# Which of the crystals that contain tungsten has the wanted density

The task was to find a crystal with a density of 10.230 g/cm³, within 0.300 g/cm³, among 10 crystals that contain tungsten. Calculations used PBE in VASP 6.6.1, one crystal after another.

We already had the mean atomic mass of all candidates. Here it is.

```
candidate	structure	mean atomic mass (u)
HfMnW	Imma	139
Hg2WO4	I4/mmm	93
WMoSi2Ge2	Cm	80
NbWC2	Pmm2	75
TiRuW2O8	P2/m	54
Al3IrW	I4mm	91
WN	NiAs type	99
CoIrW6	Pm-3	169
La2WMoN6	Pmm2	64
TaW3O8	Pmmm	72
```

We relied on a trend seen in crystals that contain tungsten. Where the mean atomic mass was higher, the density was mostly higher too. The next candidate was picked on that basis.

CoIrW6 was calculated first. The density was 18.256 g/cm³. The result was above the target. We chose Al3IrW, whose mean atomic mass was lower at 91 u. It gave 10.320 g/cm³. This was the one. It met the target of 10.230 g/cm³, and the search ended after two runs.